Which biaxial strain in the (0001) plane brings the volume per atom of In4Se3S (R3m) to 28.390 Å³, within 0.050 Å³, can be answered with PBE+D3(BJ) calculations in VASP, and that is what was done here. Only -2.4, -1.6, -0.8 and 0 % are available as settings for the runs.

At 0 %, the first result is 28.539 Å³.

At this point the result is too high. We know that stretching a crystal usually gives it more volume, so the search moves to -0.8 %, and that run gives 28.281 Å³.

Since -0.8 % and 0 % are neighbours and their results fall on either side of 28.390 Å³, there is no setting left between them to try. Neither is within the tolerance, so the best we can report is -0.8 % with 28.281 Å³, along with a linear estimate of about -0.46 % for where the target would be reached.